Looking for the right formation energy among crystals that contain barium

Which of these 15 crystals that contain barium has a formation energy of −2.634 eV/atom, within 0.100 eV/atom? We find out by calculating formation energy for one candidate after another with PBEsol in CP2K 2026.2. From earlier calculations we already know the volume per atom for every candidate. The table lists them.

| candidate | structure | volume per atom (Å³) |
|---|---|---|
| BaSn2PbO6 | Fm-3m | 14.440 |
| Ba4BiSb | Cmmm | 44.297 |
| BaSrHf2O6 | Fm-3m | 14.035 |
| BaCuO2 | Cmmm | 15.508 |
| Ba2PdO3 | Immm | 17.628 |
| Ba2Hf2Te3Se3 | P-6m2 | 31.146 |
| BaCa7Zn4S12 | Pm | 21.530 |
| Ba2Sn2Te3Se3 | P-6m2 | 32.740 |
| Ba2HfSe2S2 | I4/mmm | 28.489 |
| BaF2 | fluorite | 19.590 |
| BaZr2PbO6 | Amm2 | 14.806 |
| BaMgAg2P2O8 | P-3m1 | 12.741 |
| Ba2ZnWO6 | Fm-3m | 13.426 |
| BaSb2O6 | P-31m | 16.652 |
| BaSr2Ti3O9 | P3m1 | 12.205 |

Earlier results for crystals that contain barium show that those with a larger volume per atom mostly have a higher formation energy. We can use that to guide the choice.

We begin with BaCa7Zn4S12 and get a formation energy of −1.684 eV/atom. Since the result is above the target, we pick BaSr2Ti3O9 with its smaller volume per atom of 12.205 Å³. That gives −3.241 eV/atom. A straight line through the last two results puts the target at a volume per atom of about 15.840 Å³. The closest remaining candidate is BaCuO2, at 15.508 Å³, and it gives −1.595 eV/atom. From a straight line through the last two results, the target sits at about 13.423 Å³ in volume per atom. Nearest of the remaining candidates is Ba2ZnWO6 (13.426 Å³), which gives −2.585 eV/atom. So the search stops here: this crystal is the one, found after four runs.